### Which share of S replaced by Se brings ZrS2 (P2_1/c) to the target lattice parameter b?

At which share of S replaced by Se does the lattice parameter b of ZrS2 (P2_1/c) come to 6.403 Å, within 0.050 Å? We answer this with GFN1-xTB calculations in tblite. We can only run the calculation at 0, 62.5, 75 and 100 %.

The starting point is 0 %, with a result of 6.278 Å. A first run at the outermost setting gave a value that was too low. The only way to go from there is toward the other end, so we tried 62.5 % next and got 6.552 Å. Neither 0 % nor 62.5 % gets within the tolerance of the target, although 6.403 Å sits between their results and the two settings are neighbours. The closer result belongs to 0 %, at 6.278 Å. Drawing a straight line between the two results, the target would be reached at about 29 %.